### Selecting from crystals of space group R3m that contain selenium by maximum zone-centre phonon frequency without LO shift

We look among 8 crystals of space group R3m that contain selenium for one with a maximum zone-centre phonon frequency without LO shift of 183 cm⁻¹, within 10 cm⁻¹. The maximum zone-centre phonon frequency without LO shift is calculated for one candidate at a time, with PBE+D3(BJ) in CP2K.

The bulk modulus of the candidates, from earlier calculations, is listed below.

| candidate | bulk modulus (GPa) |
|---|---|
| ZnHgTeSe | 46.5 |
| Al2SeS | 35.9 |
| Cd2TeSe | 45.2 |
| In2SeS | 29.9 |
| BiSbSe3 | 41.5 |
| LiAlSe2 | 40.1 |
| GaInSe2 | 26.8 |
| CdHgTeSe | 43.3 |

The choice follows a trend from earlier results for crystals of space group R3m that contain selenium: where the bulk modulus is higher, the maximum zone-centre phonon frequency without LO shift is mostly lower.

A first calculation, for Al2SeS, gives 481 cm⁻¹.

Since the value is too high, we try ZnHgTeSe. Its bulk modulus of 46.5 GPa is higher. The result is 176 cm⁻¹.

The result is close enough to 183 cm⁻¹, so this is the crystal looked for.